The target is a minimum direct gap of 1.7 eV within 0.1 eV. Candidates are 13 films that contain nitrogen, calculated successively with PBEsol in VASP.

From earlier calculations, the candidates have the following mean nearest-neighbour distances:

<table>
<tr><th>candidate</th><th>crystal structure</th><th>film</th><th>mean nearest-neighbour distance (Å)</th></tr>
<tr><td>Al3P2N(110)</td><td>–</td><td>12 Å, N at the surface</td><td>2.1401</td></tr>
<tr><td>Sc2InN3(010)</td><td>Immm</td><td>9.1 Å</td><td>2.2141</td></tr>
<tr><td>SiGeN2O(010)</td><td>Cm</td><td>7.5 Å</td><td>1.6900</td></tr>
<tr><td>Li2ZrN2(10-11)</td><td>P-3m1</td><td>10.0 Å</td><td>1.9843</td></tr>
<tr><td>Y2ScAlN4(11-20)</td><td>R3m</td><td>8.1 Å</td><td>2.1240</td></tr>
<tr><td>AlN(110)</td><td>zinc blende</td><td>18.6 Å</td><td>1.8712</td></tr>
<tr><td>Al3InN4(010)</td><td>Cm</td><td>6.4 Å</td><td>1.8624</td></tr>
<tr><td>YSc2InN4(100)</td><td>I4/mmm</td><td>7.0 Å</td><td>2.2504</td></tr>
<tr><td>AlB2N3(100)</td><td>I-4m2</td><td>5.4 Å</td><td>1.5023</td></tr>
<tr><td>AlInSbN(11-20)</td><td>P3m1</td><td>3.9 Å</td><td>2.0680</td></tr>
<tr><td>Al2GaN3(11-20)</td><td>P-3m1</td><td>7.3 Å</td><td>1.9692</td></tr>
<tr><td>ScAl3N4(11-20)</td><td>P3m1</td><td>4.8 Å</td><td>1.8604</td></tr>
<tr><td>B3P2N(110)</td><td>–</td><td>10 Å, N at the surface</td><td>1.7658</td></tr>
</table>

For films that contain nitrogen, earlier results link a larger mean nearest-neighbour distance mostly to a smaller minimum direct gap. This guides the selection. Sc2InN3(010) is tried first, with a minimum direct gap of 1.3 eV. The result falls short of the target. Next is Y2ScAlN4(11-20), with a smaller mean nearest-neighbour distance of 2.1240 Å, which yields 0.5 eV. Y2ScAlN4(11-20) departs from the expected trend, moving away from the target. Factors beyond the mean nearest-neighbour distance matter, and the search continues. Since the value lies below the target, we turn to B3P2N(110), whose mean nearest-neighbour distance is smaller at 1.7658 Å. It gives 0.6 eV. Since the value lies below the target, we turn to AlB2N3(100), whose mean nearest-neighbour distance is smaller at 1.5023 Å. It gives 2.8 eV. Joining the last two results by a straight line gives a mean nearest-neighbour distance of about 1.6341 Å for the target. SiGeN2O(010), with 1.6900 Å, is nearest and gives 1.7 eV. This crystal fulfils the requirement, and the search is complete after five runs.